## Finding the share of N replaced by As that gives AlN (wurtzite) a target mean nearest-neighbour distance

This workflow looks for the share of N replaced by As that brings the mean nearest-neighbour distance of AlN (wurtzite) to 1.90 Å, with a tolerance of 0.02 Å. The calculations use r2SCAN in VASP 6.6.1. No run can be made at settings other than 0, 16.7, 66.7, 83.3 and 100 %.

The search starts at 100 %, where the result is 2.46 Å. With the first run at the edge of the available settings already too high, the search can only continue in one direction. It proceeds to 66.7 %, where the result is 2.10 Å. The direction was right, and the next run goes further along it, to 16.7 %. The result there is 1.94 Å. A linear estimate from the last two results places the target near 4 %. The next run is therefore at 0 %, the closest setting available, and it gives 1.89 Å. With this result inside the tolerance, the workflow stops, having used four runs in total.